# Finding a crystal with a set mean nearest-neighbour distance among crystals of four elements

Runs with vdW-DF-cx in SIESTA are used to find a crystal with a mean nearest-neighbour distance of 2.699 Å, within 0.030 Å. There are 12 crystals of four elements to choose from, and they are calculated one at a time.

The candidates and their known mean atomic mass are listed below.

| candidate | structure | mean atomic mass (u) |
|---|---|---|
| CaY2Te2Se2 | P2/m | 90 |
| ZrTiSn2Se8 | P2/m | 84 |
| Ga2In3Sb4As | R3m | 105 |
| InSb3Te4Se2 | Cm | 115 |
| LiCrSeS | R3m | 42 |
| Ba3ZrSn2O9 | P4/mmm | 59 |
| Zr3TaSi3Ge | Pm | 76 |
| Au2SnPbS5 | P3m1 | 98 |
| Pb2BiSbS6 | C2/m | 94 |
| ZrTa2Nb2N5 | R-3m | 71 |
| Pt3IrSi2Ge2 | Pm | 122 |
| Li2VCo3O8 | R-3m | 26 |

Within crystals of four elements, the mean nearest-neighbour distance is mostly larger where the mean atomic mass is higher. This rule from earlier results directs the search.

The search starts with Ba3ZrSn2O9. The result is 2.255 Å. This is below the target. The next crystal is Au2SnPbS5, whose mean atomic mass of 98 u is higher. It gives 2.626 Å. By a straight line through the last two points, the target lies near a mean atomic mass of 106 u. Of the candidates left, Ga2In3Sb4As is closest, with 105 u. It yields 2.717 Å. The target of 2.699 Å is reached within the tolerance. This crystal is the answer, found after three runs.